Volume per atom of CsO2 (I4/mmm) tuned by biaxial strain in the (001) plane

The question was at which biaxial strain in the (001) plane the volume per atom of CsO2 (I4/mmm) came to 24.0 Å³, within 0.1 Å³. This was answered by r2SCAN calculations in VASP 6.6.1. Settings available for the runs: -2, -1, 0, +1 and +2 %. Nothing in between could be run.

Run 1 was made at 0 % and gave 23.1 Å³. The value so far was too low. Since stretching a crystal usually gives it more volume, the next run used +1 %, on the side this pointed to, and gave 23.5 Å³. A straight line through the last two runs reached the target at about +2.3 %. The nearest available setting was +2 %, which gave 24.0 Å³. This result was close enough to the target of 24.0 Å³, within the tolerance, and the search was finished.